Target: a change in volume per atom of 2.488 %, within 0.200 %. The candidates are 9 mercury-doped crystals. We run r2SCAN calculations in VASP, one crystal after another. The table below shows the distance to the site's neighbours for each candidate. These values come from earlier calculations.

| candidate | crystal structure | defect | mean distance to neighbours (Å) |
|---|---|---|---|
| GaBPN | Pmn2_1 | Hg-doped, cell of 32 atoms | 2.22 |
| In2Pt | antifluorite | Hg-doped, cell of 24 atoms | 2.83 |
| GaInN2 | P3m1 | Hg-doped, cell of 36 atoms | 2.24 |
| Al2GaInN4 | P-42m | Hg-doped, cell of 32 atoms | 2.26 |
| AlIn2As3 | Imm2 | Hg-doped, cell of 30 atoms | 2.63 |
| AlGa2InAs4 | Pm | Hg-doped, cell of 32 atoms | 2.62 |
| BP | wurtzite | Hg-doped, cell of 72 atoms | 2.32 |
| Ga2In2As3P | R3m | Hg-doped, cell of 32 atoms | 2.58 |
| ScGaCu2O4 | P-3m1 | Hg-doped, cell of 32 atoms | 2.29 |

The choice is guided by earlier results for mercury-doped crystals. They show that a larger distance to the site's neighbours mostly comes with a smaller change in volume per atom.

The search begins with Hg-doped GaBPN, which gives 5.345 %. Too high. We move to a larger distance to the site's neighbours and try Hg-doped Ga2In2As3P (2.58 Å). The result is -0.316 %. The result is below the target. The next candidate should have a smaller distance to the site's neighbours. We take Hg-doped Al2GaInN4, whose distance to the site's neighbours is 2.26 Å, and get 3.079 %. From a linear estimate, the target sits at a distance to the site's neighbours of about 2.32 Å. Hg-doped BP (2.32 Å) is the closest candidate left. We get 2.493 %. This crystal meets the target of 2.488 % within the tolerance. We stop here, after four runs.